For Al2Au (antifluorite), the pressure is sought at which the mean nearest-neighbour distance equals 2.4915 Å to within 0.0050 Å. The calculations employ PBEsol and were run in VASP 6.6.1. Only the settings 0, 5, 10 and 20 GPa are open to calculation in the present work.

The initial run was made at 0 GPa and produced 2.5987 Å. Because pressure usually brings the atoms closer together, a value that is too high indicates which side of the range to pursue. The run at 10 GPa was chosen on that basis and yields 2.5360 Å.

On a straight-line estimate through the last two results, the target lies at about 17.1 GPa. The next run was therefore made at 20 GPa, the nearest possible setting, and gave 2.4895 Å. This value agrees with the target of 2.4915 Å within the tolerance, and the search ends here.

The following table records each of these runs in the sequence in which it was performed.

| pressure (GPa) | mean nearest-neighbour distance (Å) |
|---|---|
| 0 | 2.5987 |
| 10 | 2.5360 |
| 20 | 2.4895 |